The task was to identify which of 8 crystals of space group P-43m has a maximum zone-centre phonon frequency without LO shift of 837.3 cm⁻¹ within 20.0 cm⁻¹. The maximum zone-centre phonon frequency without LO shift was computed successively for individual candidates with GFN1-xTB in tblite.

The following table gives the bulk modulus of the candidates, taken from earlier calculations.

\begin{tabular}{lr}
\hline
candidate & bulk modulus (GPa) \\
\hline
InB3N4 & 249 \\
Si5Sn3 & 73 \\
B4P3N & 196 \\
SiC7 & 393 \\
Ti4GeC3 & 107 \\
Ge5C3 & 121 \\
SiGe7 & 70 \\
Ga3InAs4 & 61 \\
\hline
\end{tabular}

Earlier results for crystals of space group P-43m show that those with a higher bulk modulus mostly have a higher maximum zone-centre phonon frequency without LO shift. This trend was used to guide the choice among the candidates. The calculation for InB3N4, taken first, gives 891.7 cm⁻¹. As the result exceeds the target, we turned to a crystal with a lower bulk modulus, namely B4P3N (196 GPa), which yields 831.3 cm⁻¹. The target is met by B4P3N, which gives 831.3 cm⁻¹.